Goal: find the biaxial strain in the (001) plane at which the density of CuSn3O4 (P4mm) reaches 6.061 g/cm³, within 0.010 g/cm³. We run vdW-DF-cx calculations in SIESTA 5.4.2. The setup allows runs at 0, +1, +2 and +3 % and at no other settings.

The run at 0 % gives 6.137 g/cm³. The current value is too high. Because stretching a crystal usually lowers its density, the search continues with +1 % and gets 6.083 g/cm³. We continue in the same direction, to +2 %, since the last step falls short. Result: 6.023 g/cm³. Between the neighbouring settings +1 % and +2 %, the result passes 6.061 g/cm³, but neither run lands within the tolerance. The closest setting is +1 % with 6.083 g/cm³. A linear estimate places the target at roughly +1.4 %.